Among 14 crystals that contain scandium, the aim is one with a bulk modulus of 54.57 GPa, within 6.00 GPa. Candidates are calculated one after another with MACE-MPA-0 in MACE. Previous calculations provide the volume per atom for all candidates, as follows:

| candidate | structure | volume per atom (Å³) |
|---|---|---|
| Sc2GaIn2N5 | R3m | 11.757 |
| ScAlGa2O6 | P-6m2 | 10.912 |
| ScInO3 | R-3c | 12.752 |
| Sc2SeO2 | I4/mmm | 14.904 |
| ScIn3Cu4O8 | C2/m | 14.068 |
| LaYSc2O6 | Fm-3m | 13.243 |
| ScNbO4 | P2/c | 12.065 |
| ScInO3 | P6_3/mmc | 13.182 |
| RbScCuN2 | P-4m2 | 19.321 |
| Sc8AlInN10 | P-1 | 11.316 |
| ScTaB4 | Pmmm | 9.538 |
| Sc3Al2GaN6 | Cm | 12.582 |
| Sc4CoIr7 | C2/m | 16.414 |
| ScGaAg2S4 | I-42m | 23.380 |

The choice of candidates rests on earlier results for crystals that contain scandium: those with a larger volume per atom mostly have a lower bulk modulus.

For Sc2SeO2, the first candidate, the result is 85.12 GPa. The result is above the target, so I took Sc4CoIr7, with a larger volume per atom of 16.414 Å³. It gives 212.38 GPa. Against the rule of thumb, Sc4CoIr7 moved the value away from the target. The volume per atom evidently does not decide alone. I continued from there. Since the value is too high, the next choice is ScGaAg2S4, whose volume per atom is larger at 23.380 Å³. The result is 54.69 GPa. This is the crystal in question. The search is finished after three runs.